Calculations with PBEsol in GPAW 26.7.0 were made one candidate at a time to find which of 9 crystals that contain boron had a Young's modulus of 548.79 GPa, with a tolerance of 20.00 GPa. Values of the formation energy, known for each candidate from earlier work, are given in the table below.

| candidate | structure | formation energy (eV/atom) |
|---|---|---|
| LuHf2B6 | R-3m | -0.9798 |
| YB6 | Pm-3m | -0.4004 |
| Al2BAsP2 | I-4m2 | -0.2222 |
| BN | wurtzite | -1.3390 |
| Al2BAs3 | P3m1 | -0.0918 |
| NbMoB4 | P6/mmm | -0.5700 |
| B3SbAs2 | I-4m2 | 0.1467 |
| Y2HfB6 | R-3m | -0.7545 |
| B4SbAs3 | P-43m | 0.1123 |

Among crystals that contain boron, a higher formation energy had mostly gone with a lower Young's modulus in earlier results. The choice of candidates followed this trend.

The first candidate was Al2BAs3, whose Young's modulus came out at 118.06 GPa.

As the value was below the target, LuHf2B6 was calculated next, having a lower formation energy, -0.9798 eV/atom. It gave 537.01 GPa.

The crystal examined last was accordingly the one being looked for.